**Search over share of Ti replaced by Nb for the target density of TiC (rock salt)**

The aim here is to find the share of Ti replaced by Nb at which TiC (rock salt) has a density of 6.96 g/cm³, to within 0.10 g/cm³. The runs were done with PBEsol in VASP. Calculations are available only at the following settings: 0, 33.3, 66.7 and 100 %.

The first run, at 100 %, gives 7.92 g/cm³. The first run sat at one end of the available settings and its value came out too high. That leaves only the settings on one side, so the next run uses 66.7 %, which gives 7.00 g/cm³. That meets the target within the tolerance, which ends the search after two runs.